The aim is to find the pressure that gives GaCu2Ir (Heusler) a Fermi velocity of 7.14 ×10⁵ m/s, to within 0.02 ×10⁵ m/s. Runs with PBE in FLEUR settle the question. Before these calculations, all structures had been relaxed with PBEsol. Runs are available only at the following settings: 0, 5, 10, 15 and 20 GPa.

The first calculation is done at 0 GPa and comes out at 6.82 ×10⁵ m/s. The search started at one end of the range of settings. That first value was too low, so the search has to head the other way. Trying 5 GPa gives 6.94 ×10⁵ m/s.

A linear estimate from the last two runs points to about 13.3 GPa. The run is made at 15 GPa, the nearest available setting, and yields 7.15 ×10⁵ m/s. That is within the tolerance, so the search ends here.